At which share of As replaced by P the mean nearest-neighbour distance of Al2SbAs (R3m) reaches 2.485 Å, within 0.004 Å, is determined below by a series of PBE calculations in the unnamed plane-wave code. The available runs are restricted to the settings 0, 33.3, 66.7 and 100 %.

At 100 %, the first run yields 2.468 Å. Because the initial run was made at the extreme setting and its value was too low, the search could continue in one direction only. At 33.3 % the value is 2.500 Å. Drawing a straight line through the two most recent results gives about 65 % for the target. The run at 66.7 %, the nearest available setting, gives 2.483 Å. The value is within the tolerance of the target, so the search stops here, after three runs in total.

A record of all runs, in the sequence performed, is given in the table below.

| share replaced (%) | mean nearest-neighbour distance (Å) |
|---|---|
| 100 | 2.468 |
| 33.3 | 2.500 |
| 66.7 | 2.483 |